# Finding a crystal with a target density of states near the Fermi level among crystals of two elements

This section identifies a crystal among 9 crystals of two elements whose density of states near the Fermi level equals 0.402 states/eV per atom within 0.010 states/eV per atom. Each candidate is calculated in turn with TASK in VASP 6.6.1. All calculations use structures that we first relax with PBEsol. The candidates and their known mean atomic mass are as follows.

\begin{tabular}{lr}
\hline
candidate & mean atomic mass (u) \\
\hline
HgTe (NiAs type) & 164.09 \\
Co3P4 (Immm) & 42.96 \\
GaTe (rock salt) & 98.66 \\
FeTe (rock salt) & 91.72 \\
CrMo (Cmmm) & 73.97 \\
Mn3P4 (Immm) & 41.24 \\
ZnTe (rock salt) & 96.49 \\
HgTe (rock salt) & 164.09 \\
AlTe (rock salt) & 77.29 \\
\hline
\end{tabular}

The choice of candidates follows a trend seen in earlier results for crystals of two elements. In these, a higher mean atomic mass usually comes with a lower density of states near the Fermi level.

Co3P4 comes first, with a calculated density of states near the Fermi level of 0.590 states/eV per atom. The value exceeds the target. We therefore choose AlTe, whose mean atomic mass is higher at 77.29 u, and obtain 0.396 states/eV per atom. AlTe gives 0.396 states/eV per atom, within the tolerance, so the search stops here after two runs.